Which of the crystals of space group R3m that contain phosphorus has the wanted Debye temperature?

This search looks among 11 crystals of space group R3m that contain phosphorus for a Debye temperature of 181.0 K within 7.0 K. Candidates are taken one by one, and each is calculated with PET-OMAD-S in UPET.

The mean nearest-neighbour distance of each candidate is known from earlier calculations and is listed in the table below.

```json
[
  {"candidate": "Al7As5P2", "mean nearest-neighbour distance (Å)": 2.417},
  {"candidate": "Al2In3P4N", "mean nearest-neighbour distance (Å)": 2.309},
  {"candidate": "Al2In2Sb3P", "mean nearest-neighbour distance (Å)": 2.610},
  {"candidate": "Ga3Sb2P5", "mean nearest-neighbour distance (Å)": 2.419},
  {"candidate": "Al5In2P7", "mean nearest-neighbour distance (Å)": 2.387},
  {"candidate": "AlIn4P5", "mean nearest-neighbour distance (Å)": 2.487},
  {"candidate": "K4ZnAsP", "mean nearest-neighbour distance (Å)": 2.843},
  {"candidate": "Al3In2As2P3", "mean nearest-neighbour distance (Å)": 2.412},
  {"candidate": "Al7SbAs5P", "mean nearest-neighbour distance (Å)": 2.452},
  {"candidate": "GaBSbP", "mean nearest-neighbour distance (Å)": 2.131},
  {"candidate": "Ga3In4As2P5", "mean nearest-neighbour distance (Å)": 2.472}
]
```

We can use a trend from earlier results for crystals of space group R3m that contain phosphorus: those with a larger mean nearest-neighbour distance mostly show a lower Debye temperature.

Al7As5P2 is the first candidate. Its result is 395.6 K. This is too high, so we move to a crystal with a larger mean nearest-neighbour distance: K4ZnAsP, with 2.843 Å. It gives 184.3 K. This crystal meets the target within the tolerance, and no further candidates need to be checked.